The goal is to find the biaxial strain in the (001) plane at which the band gap for Li4ZrTiSi2O10 (P4mm) comes to 5.238 eV, within 0.020 eV. I ran HSE06 calculations in VASP 6.6.1 at several settings. For the geometries, I used structures that had already been relaxed with PBEsol, a different method. We can only run at -2.4, -1.2, 0, +1.2 and +2.4 %, which means the closest match among those is the best we can report.

The first run, at 0 %, gives 5.150 eV. That falls short of the target. To find the direction, the second run is at +2.4 %, giving 4.943 eV.

A straight line through the last two runs hits the target at about -1.0 %. The nearest setting available is -1.2 %, which gives 5.235 eV. So the answer is -1.2 %, where the value comes out at 5.235 eV (5.238 eV wanted), after three runs.